This experiment determines, with SevenNet-l3i5 in SevenNet 0.13.0, the biaxial strain in the (100) plane at which AlInCu2O4 (P2/m) has a mean nearest-neighbour distance within 0.0006 Å of 1.9073 Å. No setting other than -1, -0.5, 0, +0.5 and +1 % can be used in the runs.

The first run is made at 0 % and gives 1.9060 Å. At this stage the result is too low, and stretching a crystal usually moves its atoms apart. Setting +1 % is therefore run next. It gives 1.9119 Å. Bracket: 0 % to +1 %. Next run at +0.5 %, within the bracket: 1.9088 Å. No setting meets the tolerance. The target of 1.9073 Å lies between the results for the neighbouring settings 0 % and +0.5 %, but neither result is close enough. The nearer is 0 %, with 1.9060 Å. A straight line between the two results reaches the target at about +0.23 %.